# GaIn5As6 (Cm): share of As replaced by Sb required for a given shear modulus

Calculations with SevenNet-l3i5+D3(BJ) in SevenNet 0.13.0 are used to find the share of As replaced by Sb at which the shear modulus of GaIn5As6 (Cm) equals 20.1 GPa to within 0.5 GPa. Runs can only be made at the following settings: 0, 16.7, 50, 83.3 and 100 %.

Run 1 at 83.3 %: 13.4 GPa. Below target. A run at 16.7 % is added to determine the direction and returns 19.8 GPa. The search ends here, since the result is close enough to the target. Total: two runs.